The biaxial strain in the (11-20) plane is sought at which Al2Ga3InP3N3 (P31m) has a density of 4.24 g/cm³ within 0.01 g/cm³. Each run is an MS2 calculation in GPAW. The choice of setting is restricted to -1.5, 0, +1.5 and +3 %.

A first run at 0 % yields 4.40 g/cm³. With the value too high and given that stretching a crystal usually lowers its density, the next run uses +1.5 %. It gives 4.31 g/cm³. The last two runs, joined by a straight line, reach the target at about +2.7 %. The run at +3 %, the nearest setting, yields 4.24 g/cm³. The result is within the tolerance, so the search stops here, after three runs.